## Biaxial strain in the (001) plane as a means of fixing the volume per atom of AlCo2CuO4 (C2/m)

For AlCo2CuO4 (C2/m), the biaxial strain in the (001) plane is sought that gives a volume per atom of 9.93 Å³, with a tolerance of 0.01 Å³. All runs use PBEsol in VASP. The protocol allows calculations at -1.5, -0.75, 0, +0.75 and +1.5 % and at no intermediate or further settings.

An initial run at -1.5 % returns 9.72 Å³. The current result is too low. It is known that stretching a crystal usually gives it more volume, so the search moves to 0 %, where the value is 9.86 Å³. The last two runs, joined by a straight line, place the target at about +0.75 %. At +0.75 %, the nearest setting available, the result is 9.94 Å³. This meets the target of 9.93 Å³ within the tolerance, and the search stops here.